# Target volume per atom of BN (wurtzite) and the corresponding strain along [0001] under uniaxial stress

The question is at which strain along [0001] under uniaxial stress the volume per atom of BN (wurtzite) comes to 5.88 Å³, within 0.01 Å³. It was answered by calculations with PBE+D3(BJ) using the unnamed plane-wave code. The settings available for the runs are limited to 0, +1, +2 and +3 %.

The search was begun at +2 %, where 5.99 Å³ was obtained.

Because stretching a crystal usually gives it more volume, a value that is too high indicates on which side the next setting should lie. Accordingly, 0 % was tried, with a result of 5.88 Å³.

This result is within the tolerance, so the search was concluded.